We seek, among 8 films that contain carbon, a crystal whose electron affinity is 3.9 eV, to within 0.1 eV. Candidates are calculated one after another with RPBE in GPAW 26.7.0. The crystal structures had been relaxed beforehand with a different method, PBEsol. The following table gives the band gap of the candidates. The values come from earlier calculations.

```
candidate	crystal structure	film	band gap (eV)
BaCSNCl(010)	P2_1/m	4.6 Å	4.3
TaSi3C4(11-20)	P3m1	6.3 Å	0.5
BPC2(110)	P222_1	14.3 Å	0.4
SiC(10-10)	wurtzite	10.7 Å, H-capped	2.8
SiC2(11-20)	P-3m1	4.4 Å	0.2
TiSiC2(11-20)	P3m1	8.1 Å	1.0
SnGeSiC(11-20)	P3m1	7.4 Å	0.3
Si5Ge2C3(100)	C2	15.3 Å	0.4
```

Among films that contain carbon, a larger band gap has in earlier results mostly gone together with a smaller electron affinity. The search draws on this tendency.

Starting with Si5Ge2C3(100), we obtain 4.1 eV.

The value lies above the target. A larger band gap is called for, and TaSi3C4(11-20), at 0.5 eV, gives 4.0 eV.

This meets the target of 3.9 eV within the tolerance. The crystal sought has been found after two runs.